Question: which share of Ta replaced by W gives ZrTaC2 (R-3m) a lattice parameter a of 3.2245 Å, within 0.0007 Å? It is answered by runs with r2SCAN in the unnamed plane-wave code. Only the following settings are available: 0, 6.25, 12.5 and 25 %.

The first run, at 25 %, gives 3.2172 Å. Result of the first run: too low, at an extreme setting. That leaves the settings on one side only. Next: 6.25 %, which gives 3.2286 Å.

By a linear estimate from the last two runs, the target lies near 13.0 %. The closest setting available, 12.5 %, gives 3.2242 Å. The search therefore ends here, after three runs, with a result close enough to 3.2245 Å.